## The effective hole mass of ZrTiO4 (I-4m2) as a function of biaxial strain in the (001) plane

At which biaxial strain in the (001) plane does the effective hole mass of ZrTiO4 (I-4m2) reach 2.66 mₑ, within 0.04 mₑ? This is answered by calculations with PBE in CP2K. Only the settings -1, 0, +1 and +2 % can be computed.

The first run, at 0 %, gives 2.94 mₑ. The target is lower than this. A second run, at −1 %, is needed to see in which direction to proceed, and it gives 3.33 mₑ. From a linear estimate based on the last two runs, the target should be reached at roughly +0.7 %. The nearest available setting is +1 %, so the next run is made there. It gives 2.67 mₑ. This meets the target of 2.66 mₑ within the tolerance. The search is complete.